At which biaxial strain in the (010) plane does the mean nearest-neighbour distance of SrRuO3 (Imma) reach 2.0965 Å, within 0.0020 Å? We answer this with r2SCAN calculations in VASP. Only -2, -1, 0, +1 and +2 % are available as settings for the runs.

Starting at 0 %, we obtain 2.0884 Å. So far the result is too low. We know that stretching a crystal usually moves its atoms apart, so the next run uses +1 % and gives 2.0954 Å. With 2.0954 Å at +1 %, the search ends after two runs.